Determining the biaxial strain in the (001) plane needed for a given density of TiNi3Si3Ge (Pm)

Here the aim is to adjust the biaxial strain in the (001) plane until the density of TiNi3Si3Ge (Pm) comes within 0.01 g/cm³ of 5.71 g/cm³. Each run is a calculation with PBE in VASP 6.6.1. The available settings are limited to 0, +1.5, +3 and +4.5 %, and the answer must be sought among these.

The first run, at 0 %, gives 5.83 g/cm³. Our result is too high, and we use what is known to decide the next step. As stretching a crystal usually lowers its density, the appropriate setting is +3 %. With it we obtain 5.71 g/cm³. With this result the target is met within the tolerance. In total the search required two runs.